I searched for the strain along [0001] under uniaxial stress at which the band gap of ZnCdSeS (P3m1) is 0.372 eV, give or take 0.010 eV, using PBEsol in GPAW. The setup allows runs at 0, +1.2, +2.4 and +3.6 %, but not at any other setting.

The first run, at 0 %, gave 0.591 eV.

After the first result came back too high at an end of the range, the search could only go one way. +1.2 % was next in line and returned 0.525 eV.

A straight line through the last two runs reaches the target at about +4.0 %. The nearest setting available is +3.6 %, which gave 0.368 eV.

With that, the target of 0.372 eV is met within the tolerance, and the search is done.

All of the runs above are collected here in the order I ran them.

```
strain (%)  band gap (eV)
0                   0.591
1.2                 0.525
3.6                 0.368
```